The shortest interatomic distance of W (bcc) should reach 2.730 Å, within 0.002 Å. The uniaxial strain along z needed for this is found by PBE calculations in the unnamed plane-wave code. Runs can be made at -3, -2.5, -2, -1.5, -1, -0.5, 0, +0.5, +1, +1.5, +2 and +3 % and at no other settings.

We start at -1.5 % and obtain 2.744 Å. As the value is too high and stretching a crystal usually moves its atoms apart, the next run uses -2 %. The result is 2.739 Å.

The last two runs, joined by a straight line, point to about -2.90 %. The nearest setting, -3 %, gives 2.730 Å. The result is within tolerance, which ends the search after three runs.